There are 10 films that contain barium to choose from, and the target is an ionisation energy of 5.9 eV, within 0.1 eV. Each candidate gets its own HSE06@PBE calculation in GPAW. The structures themselves come from an earlier relaxation with PBEsol.

Earlier calculations already give the band gap of each candidate, as the table shows.

```
candidate,crystal structure,film,band gap (eV)
BaTlSiH(11-20),P3m1,9.0 Å,0.85
BaHCl(100),P4/nmm,6.5 Å,4.16
Ba2YNbO6(110),Fm-3m,11.9 Å,3.96
BaSrSn2S4(010),–,"12 Å, Sr at the surface",2.37
BaLa2ZrO6(001),P2_1/c,6.0 Å,4.25
Ba3BrCl5(10-10),–,"14 Å, Br at the surface",5.71
BaCaH2Cl2(100),–,"9 Å, Ca at the surface",5.15
BaSeS(010),Cc,9.6 Å,2.30
BaS(110),–,"11 Å, Ba at the surface",2.59
BaNaP(10-10),P-62m,6.8 Å,1.09
```

Earlier results for films that contain barium show that those with a larger band gap mostly have a higher ionisation energy as well, which helps guide the choice.

Starting with BaS(110), the calculation gives 4.4 eV. To bring the value up, a crystal with a larger band gap is chosen: BaLa2ZrO6(001), at 4.25 eV. It gives 5.9 eV. That matches the target of 5.9 eV, so this crystal is the one sought.